Which biaxial strain in the (111) plane gives K2Sn2O3 (I2_13) the mean nearest-neighbour distance I wanted

Here the goal is a mean nearest-neighbour distance of 2.291 Å for K2Sn2O3 (I2_13), to within 0.001 Å, by adjusting the biaxial strain in the (111) plane. I did the calculations with PBEsol in VASP 6.6.1. My runs are limited to -0.8, 0, +0.8 and +1.6 %, with nothing in between.

My first run was at +0.8 %, which gives 2.286 Å. The current value is too low. I went to +1.6 % because stretching a crystal usually moves its atoms apart, and that run returned 2.291 Å. That is within the tolerance, so I stopped there.